## Target lattice parameter c for Al5GaN6 (P31m): search over share of Al replaced by In

The aim is to find the share of Al replaced by In at which the lattice parameter c of Al5GaN6 (P31m) reaches 5.362 Å, within 0.030 Å. This is determined by calculations with PBEsol in VASP 6.6.1. Calculations are available only at the following settings: 0, 20, 60, 80 and 100 %.

Run 1 is made at 100 % and gives 5.623 Å.

The first run used the extreme setting at one end of the available range, and its value was already too high. Only settings on one side of it could therefore bring the value down, and the next run used 80 %, which gave 5.480 Å.

Linear estimation from the last two runs places the target near 63 %. The closest available setting, 60 %, gives 5.378 Å.

The deviation from the target is within the tolerance. The search therefore ends.